At what strain along [11-20] under uniaxial stress does the volume per atom of SiO2 (P6_3/mmc) reach 16.83 Å³, within 0.01 Å³? We answer this with r2SCAN calculations in VASP 6.6.1. Only a fixed set of settings can be run: -2.4, -1.2, 0, +1.2 and +2.4 %.

The first run, at -2.4 %, gives 16.75 Å³. The last value was too low. Since stretching a crystal usually gives it more volume, the right move is toward -1.2 %. The result there is 16.83 Å³. The search ends here, after two runs, since this result meets the target within the tolerance.